I am searching 11 crystals that contain niobium for a density of states near the Fermi level of 0.536 states/eV per atom, within 0.030 states/eV per atom, calculating one candidate at a time with PBEsol in VASP.

I collected the mean nearest-neighbour distance of the candidates from earlier calculations:

<table>
<tr><th>candidate</th><th>structure</th><th>mean nearest-neighbour distance (Å)</th></tr>
<tr><td>HfTa2NbC4</td><td>P2/m</td><td>2.227</td></tr>
<tr><td>CsLaTiNbO6</td><td>F-43m</td><td>2.167</td></tr>
<tr><td>NbCu</td><td>I4_1/amd</td><td>2.671</td></tr>
<tr><td>NbWAsC</td><td>Pmma</td><td>2.248</td></tr>
<tr><td>TiNbSi2</td><td>Heusler</td><td>2.687</td></tr>
<tr><td>NbMoC2</td><td>Pmm2</td><td>2.197</td></tr>
<tr><td>Zr5Nb</td><td>Pmm2</td><td>2.900</td></tr>
<tr><td>NbMo</td><td>Imm2</td><td>2.730</td></tr>
<tr><td>NbSi2Ge2C</td><td>Imm2</td><td>2.165</td></tr>
<tr><td>Ta3NbSi2</td><td>Fmm2</td><td>2.590</td></tr>
<tr><td>Nb2Mo3</td><td>I4/mmm</td><td>2.738</td></tr>
</table>

I go by a trend among crystals that contain niobium: a larger mean nearest-neighbour distance usually comes with a higher density of states near the Fermi level.

The first candidate is CsLaTiNbO6, and its density of states near the Fermi level comes out as 0.223 states/eV per atom. Below target. Next candidate: NbWAsC, mean nearest-neighbour distance 2.248 Å, which is larger. It gives 0.544 states/eV per atom. NbWAsC comes out at 0.544 states/eV per atom, which meets the target of 0.536 states/eV per atom.